Which of these 10 crystals that contain molybdenum comes to a mean nearest-neighbour distance of 2.492 Å, within 0.020 Å? Each is calculated in turn with PBE using SIESTA. For every candidate, the mean atomic mass is known in advance:

| candidate | mean atomic mass (u) |
|---|---|
| AlNiCuMo (Pmmm) | 61 |
| Nb5MoN6 (Cmmm) | 54 |
| TaMo7 (C2/m) | 107 |
| IrMo (P-3m1) | 144 |
| Zr4MoN5 (R-3m) | 53 |
| NiPtMo (Imm2) | 117 |
| Ta2NbMoP4 (Pm) | 84 |
| IrMoO5 (Amm2) | 53 |
| Mo2Si3Ge (Aem2) | 58 |
| HfMo2CN2 (P3m1) | 68 |

For crystals that contain molybdenum, previous calculations show a trend: the mean atomic mass and the mean nearest-neighbour distance mostly rise together. A higher mean atomic mass therefore suggests a larger mean nearest-neighbour distance.

1. The calculation for IrMoO5, the first candidate, gives 1.900 Å.
2. This is too low, so a crystal with a higher mean atomic mass is next: NiPtMo, with 117 u. It gives 2.654 Å.
3. A straight line through the last two results puts the target at a mean atomic mass of about 103 u. Of the remaining candidates, TaMo7 comes nearest, with 107 u, and it gives 2.743 Å.
4. Against the rule of thumb, TaMo7 lies further from the target. Other factors than the mean atomic mass play a part, and we go on. Since the value exceeds the target, Ta2NbMoP4 follows, with a lower mean atomic mass of 84 u. It yields 2.483 Å.

This result lies within the tolerance, which identifies the crystal being searched for.